Finding a target work function among films that contain gallium

Goal: pick, from 10 films that contain gallium, a crystal with a work function of 4.76 eV within 0.05 eV. The work function comes from PBE runs in GPAW, one candidate at a time.

Earlier calculations supply the mean nearest-neighbour distance for every candidate. The table collects these values.

| candidate | crystal structure | film | mean nearest-neighbour distance (Å) |
|---|---|---|---|
| Mn2GaSn(101) | – | 9 Å, Sn at the surface | 2.6155 |
| Hf2Ga(101) | I4/mcm | 8.3 Å | 2.7782 |
| GaAlAs2(110) | P4/mmm | 10.7 Å | 2.5910 |
| LiHfGa(11-20) | P-6m2 | 4.4 Å | 2.9146 |
| GaBAs2(11-20) | P3m1 | 5.6 Å | 2.1776 |
| Ga2Cu5Au3(110) | – | 10 Å, Ga at the surface | 2.6986 |
| ScGa(110) | CsCl type | 4.7 Å | 2.9201 |
| Ga3Co(100) | P4_2/mnm | 6.3 Å | 2.3963 |
| GaAlSb2(010) | Cm | 8.2 Å | 2.7699 |
| AlGaCo2(110) | P4/mmm | 4.1 Å | 2.4769 |

Earlier results show a trend within films that contain gallium. A larger mean nearest-neighbour distance mostly comes with a smaller work function, which points to the next candidate.

1. Starting with GaAlAs2(110), we obtain 4.70 eV.
2. The result falls short of the target. We move to a smaller mean nearest-neighbour distance and take AlGaCo2(110) (2.4769 Å), which yields 4.74 eV.

That result matches the target within the tolerance, and this crystal is the one the search looks for.